### Elastic constant C12 across a set of crystals of four elements

The aim is to find, among 12 crystals of four elements, one with an elastic constant C12 of 146.26 GPa within 7.00 GPa. Candidates are calculated one after the other with PET-OMat-S in UPET 0.3.1.

The table below lists the volume per atom of each candidate from earlier calculations.

\begin{tabular}{lrr}
\hline
candidate & structure & volume per atom (Å³) \\
\hline
MgCuAsBr & P4/mmm & 20.1 \\
ZrHfTi2Re8 & P3m1 & 16.9 \\
ZnHgTeSe & P3m1 & 30.1 \\
InAuTeSe & R3m & 32.1 \\
Ta2NbMoP4 & P3m1 & 15.6 \\
CoNiCuMo & I-4m2 & 12.0 \\
Ti6CrSiC4 & P-6m2 & 12.1 \\
FeCuGe2O6 & R3 & 10.4 \\
CoNi4Pd2Pt & P4mm & 12.6 \\
NbAl2Co8Ag & P3m1 & 12.4 \\
CdSn2Te2Se & P3m1 & 30.1 \\
CoIrRuSi6 & P3m1 & 14.6 \\
\hline
\end{tabular}

For crystals of four elements, earlier results indicate that the elastic constant C12 is mostly lower where the volume per atom is larger. The choice of candidates follows this. A first calculation for CoIrRuSi6 gives 116.93 GPa. Being below the target, this calls for a smaller volume per atom. FeCuGe2O6, at 10.4 Å³, gives 158.20 GPa. From a straight line through the two latest results, the target corresponds to a volume per atom of roughly 11.6 Å³. Among the remaining crystals, CoNiCuMo (12.0 Å³) is closest. Its result is 201.36 GPa. Contrary to the rule of thumb, CoNiCuMo lies further from the target. The volume per atom alone does not decide the result, and the search goes on. Being above the target, this calls for a larger volume per atom. CoNi4Pd2Pt, at 12.6 Å³, gives 146.58 GPa. The crystal matches the target value 146.26 GPa within the tolerance, which ends the search.